For Cs2InAgCl6 (Fm-3m) I look for the biaxial strain in the (001) plane at which the density comes to 4.02 g/cm³, within 0.01 g/cm³, using PBEsol calculations in the unnamed code. I can only run the calculation at 0, +1.5, +3 and +4.5 %, so I will restrict the search to these settings.

Starting at 0 %, I find 4.16 g/cm³. I have a value that is too high. Because stretching a crystal usually lowers its density, the next setting to try is +1.5 %, and it yields 4.09 g/cm³. The linear estimate from the last two runs is about +3.0 %. The nearest setting I can use is +3 %, and there I obtain 4.02 g/cm³. That is within the tolerance, so I stop here.

I collect every run from the steps above in the following table, in the order in which they were made.

| strain (%) | density (g/cm³) |
|---|---|
| 0 | 4.16 |
| 1.5 | 4.09 |
| 3 | 4.02 |